**Tuning the volume per atom of Hf2WMoN4 (C2/m) through the pressure**

It is to be determined at which pressure a volume per atom of 10.56 Å³ ± 0.01 Å³ is obtained for Hf2WMoN4 (C2/m). PET-OMAD-S calculations are run in UPET 0.3.1 for this. The runs are restricted to 0, 1.5, 3 and 4.5 GPa.

First, 0 GPa is tried. This gives 10.72 Å³. Because pressure lowers the volume per atom, a value that is too high indicates on which side the next setting should lie. The setting 1.5 GPa was taken and yielded 10.67 Å³. The last two runs are joined by a straight line, which meets the target at about 4.8 GPa. The nearest setting, 4.5 GPa, gives 10.56 Å³. Since the tolerance is satisfied, the search stops at this point, after three runs.